We seek the biaxial strain in the (001) plane at which Ga4Sb2AsP (Cm) has a mean nearest-neighbour distance of 2.4774 Å, to within 0.0020 Å, and we use PBEsol in ABINIT to find it. The setting must come from the list -1.6, -0.8, 0, +0.8 and +1.6 %, as these are the only values at which a run is possible.

A first calculation at 0 % returns 2.4614 Å. The value so far is too low. Since stretching a crystal usually moves its atoms apart, the next run moves to +0.8 %, which gives 2.4690 Å. Drawing a straight line through the last two results, we expect the target at about +1.68 %. The nearest setting we can use is +1.6 %, which yields 2.4767 Å. The result is close enough to the target of 2.4774 Å, so no further run is needed.